Let us find, among 10 crystals of space group P-6m2, one whose density of states near the Fermi level is 0.355 states/eV per atom within 0.010 states/eV per atom. We calculate the candidates one by one with SCAN in GPAW 26.7.0.

Here is the mean nearest-neighbour distance of each candidate, taken from earlier calculations.

```
candidate	mean nearest-neighbour distance (Å)
VRuGe	2.519
ZrMoN2	2.200
TiMoN2	2.145
NbRuGe	2.585
Zn3Ge3B2C2	2.080
TaNbC2	2.226
HfMoN2	2.195
TaRuGe	2.580
AlAu2Sn	2.702
RuMoGe	2.553
```

To choose the next candidate, we use a trend from earlier results for crystals of space group P-6m2: where the mean nearest-neighbour distance is larger, the density of states near the Fermi level is mostly higher too. We start with Zn3Ge3B2C2, which gives 0.184 states/eV per atom. Since the result is too low, TaNbC2 comes next. Its mean nearest-neighbour distance of 2.226 Å is larger. The calculation gives 0.350 states/eV per atom. So this crystal is the one we were looking for.